The question is at what share of S replaced by Te the lattice parameter a of Ga8Se5S3 (single layer) equals 3.8297 Å, give or take 0.0100 Å. Each run is an r2SCAN calculation in VASP 6.6.1. Keep in mind that runs are restricted to 0, 33.3, 66.7 and 100 %.

We start at 0 % and get 3.7015 Å. We started at the end of the range, and the result came out too low. That leaves settings on one side only. Next is 66.7 %, which gives 3.8356 Å. This meets the target, and we stop.